The aim was a mean nearest-neighbour distance of 2.551 Å for MoTeSe (P-3m1), with a tolerance of 0.001 Å, reached by varying the biaxial strain in the (0001) plane. All runs were done in GPAW at the LDA level. Runs were available for -3.6, -2.4, -1.2 and 0 %, and only for these.

The search began at 0 %, which gave 2.568 Å. The result up to this point was too high, and stretching a crystal usually moves its atoms apart. The search accordingly moved to -1.2 %, where the value was 2.560 Å. From the last two runs, a linear estimate placed the target near -2.5 %. Since -2.4 % was the closest available setting, it was used, giving 2.554 Å. Since the last step had not gone far enough, the search continued to -3.6 %. The result was 2.547 Å. The closest result was 2.554 Å, obtained with -2.4 %. No setting fell within the tolerance: the neighbouring settings -3.6 % and -2.4 % gave results on either side of 2.551 Å, and a straight line between them reached it at about -2.9 %.